**Tuning the in-plane stress of ZnSe (wurtzite) by biaxial strain in the (10-10) plane**

Calculations with PBE, run in VASP, were set up to find the biaxial strain in the (10-10) plane at which the in-plane stress of ZnSe (wurtzite) reached -2.570 GPa, give or take 0.300 GPa. Only a fixed set of settings was available for the simulations: -2.4, -1.2, +1.2 and +2.4 %.

The initial run was made at +2.4 % and gave 2.401 GPa. With the current value too high, the search drew on a basic fact: more stretching needs more tensile stress. Following it, the next run was made at -1.2 % and gave -1.296 GPa. A straight line through the last two runs reached the target at about -2.4 %. The nearest available setting was -2.4 %, which gave -2.639 GPa. With that, the target of -2.570 GPa was met, and the search stopped.